Screening crystals of four elements for a wanted density

Here the search is over 13 crystals of four elements for a density of 3.20 g/cm³, allowing 0.10 g/cm³. The calculations are done one at a time with PET-OMat-S+D3(BJ) in UPET. Each candidate's mean atomic mass is known beforehand and shown below.

```
candidate           mean atomic mass (u)
AlGa2P2N (Cm)                       40.4
Mg4Zn4Te7Se (Pm)                    83.2
Sc2Bi2Te3Se3 (Cm)                  112.8
ZnPbTeSe (Pmm2)                    119.8
ScSn2BiO6 (Imm2)                    58.7
ScInCu2O4 (R-3m)                    43.9
Sc9AlIn2N12 (C2/m)                  34.6
AlGaIn2As4 (Fmm2)                   78.3
GaIn3SbAs3 (Pmm2)                   95.1
GaInSeS (R3m)                       73.9
InB5P3N3 (Amm2)                     25.3
Zn2SiGeP4 (Pc)                      44.4
Mo2TeSeS2 (R3m)                     77.1
```

In crystals of four elements, the mean atomic mass and density have tended to move together in earlier results: a higher mean atomic mass mostly means a higher density. That guides the search.

First up is ZnPbTeSe, and its density is 6.78 g/cm³. Too high, so the next choice is Sc9AlIn2N12, whose mean atomic mass is lower at 34.6 u. The result is 5.11 g/cm³. Since the result is too high, I moved to a crystal with a lower mean atomic mass, namely InB5P3N3 (25.3 u), which gives 3.17 g/cm³. That is within tolerance, so this crystal is the answer to the search.